Which pressure brings the band gap of Mg4Zn3O7 (R3m) to 2.39 eV? We accept anything within 0.01 eV. To find out, we run PBEsol+D3 in SIESTA. The geometries were fixed in advance. They had been relaxed with PBE. There are runs at 0, 2, 4 and 8 GPa. Those are the only settings we can use.

At 0 GPa, the first run gives 2.26 eV. At the extreme setting used first, the computed value is too low. The remaining settings lie on a single side, and 4 GPa is taken next. It gives 2.39 eV. That is close enough to the target. The search took two runs.